Target: mean nearest-neighbour distance of Ta (bcc) equal to 2.78 Å ± 0.01 Å, varying the thickness of a film with (110) faces. Method: PBE, run in CP2K. Runs can be performed at 4.7, 9.4, 14.1 and 18.8 Å, and at no other setting.

A first calculation at 14.1 Å returns 2.81 Å.
Too high. With one point the direction is undetermined, so the next run is at 9.4 Å: 2.78 Å.
The result lies within the tolerance, so the search ends here.